## Which of the crystals of space group I-4m2 has the wanted formation energy

I want to find, among 12 crystals of space group I-4m2, one with a formation energy of −1.233 eV/atom within 0.100 eV/atom. Each candidate is calculated separately with PBEsol in Quantum ESPRESSO. For each candidate I already know the volume per atom from earlier calculations:

| candidate | volume per atom (Å³) |
|---|---|
| Y2MoGeS8 | 24.23 |
| LiLaTa2O7 | 13.40 |
| Mg2ZnTe3 | 31.47 |
| GeBiSbTe4 | 31.47 |
| Sc3Si2N3O4 | 9.39 |
| Al2BAs2P | 18.80 |
| Ga3Sb2As | 26.50 |
| Ag2PdGeO4 | 12.01 |
| GaB2P3 | 14.08 |
| SiO2 | 21.11 |
| Cu2AgI3 | 28.32 |
| Cd5SeS4 | 25.48 |

In earlier results for crystals of space group I-4m2, the formation energy is mostly higher when the volume per atom is larger. This tells me which candidate to try. The first candidate is Ga3Sb2As. Its formation energy is −0.159 eV/atom. The result is above the target. Next I try Al2BAs2P, whose volume per atom is smaller (18.80 Å³), and obtain −0.191 eV/atom. To bring the value down I need a smaller volume per atom, so I calculate Ag2PdGeO4 (12.01 Å³) and find −0.429 eV/atom. Too high. I move to a smaller volume per atom and choose Sc3Si2N3O4 (9.39 Å³), which gives −2.251 eV/atom. After four runs, the results and the rule that guided the search place the wanted crystal at a volume per atom between 9.39 Å³ and 12.01 Å³. None of the candidates I have not yet tried has a volume per atom in that range, so the search ends without a match. The closest result I obtained was that of Ag2PdGeO4, at −0.429 eV/atom.